This search goes through 10 films with (110) faces that contain nitrogen to find a minimum direct gap of 3.3 eV, within 0.1 eV. We calculate the minimum direct gap with r2SCAN in VASP for one crystal at a time. The table below lists the mean nearest-neighbour distance of every candidate, taken from earlier calculations.

| candidate | crystal structure | film | mean nearest-neighbour distance (Å) |
|---|---|---|---|
| InN(110) | zinc blende | 8.8 Å | 2.12 |
| Ge2N2O(110) | Cmc2_1 | 9.8 Å | 1.77 |
| BN(110) | zinc blende | 7.6 Å | 1.51 |
| TaNO(110) | P2_1/c | 10.5 Å | 1.99 |
| CuSi2N3(110) | Cmc2_1 | 4.7 Å | 1.71 |
| Al2Ga3N5(110) | – | 8 Å, Al at the surface | 1.99 |
| Sc4InN5(110) | I4/mmm | 4.5 Å | 2.15 |
| Al3As2N(110) | – | 12 Å, N at the surface | 2.19 |
| NbN(110) | I4_1md | 5.1 Å | 2.11 |
| NaNO2(110) | Imm2 | 9.1 Å | 1.55 |

Earlier results for films with (110) faces that contain nitrogen guide the search. In these crystals, the minimum direct gap is mostly smaller when the mean nearest-neighbour distance is larger.

We begin with Sc4InN5(110) and obtain 1.4 eV. The value falls short, so the search moves to a smaller mean nearest-neighbour distance. Ge2N2O(110), at 1.77 Å, returns 2.6 eV. Joining the last two results by a straight line, we expect the target at a mean nearest-neighbour distance of about 1.55 Å. NaNO2(110), at 1.55 Å, lies nearest and gives 2.9 eV. Since the value is too low, we choose BN(110), with a smaller mean nearest-neighbour distance of 1.51 Å. The calculation gives 3.7 eV. The search ends here without a match. The results so far, together with the rule that guides the search, place the wanted crystal at a mean nearest-neighbour distance between 1.51 Å and 1.55 Å, but none of the untried candidates falls in that range. The closest result is that of NaNO2(110), at 2.9 eV.